AlN (wurtzite): the thickness of a film with (10-10) faces required for a prescribed mean nearest-neighbour distance

To determine at which thickness of a film with (10-10) faces the mean nearest-neighbour distance of AlN (wurtzite) comes to 1.8296 Å (within 0.0040 Å), we performed a series of LDA calculations with VASP 6.6.1. Runs can be carried out only at 5.4, 10.7, 16.1 and 21.4 Å, with no intermediate settings.

The first run, at 16.1 Å, gives 1.8464 Å.

The result lies above the target. Because the direction of change is not yet known, a second run at 10.7 Å was performed, which gives 1.8296 Å.

The result lies close enough to 1.8296 Å to fall within the tolerance, and no further runs are needed.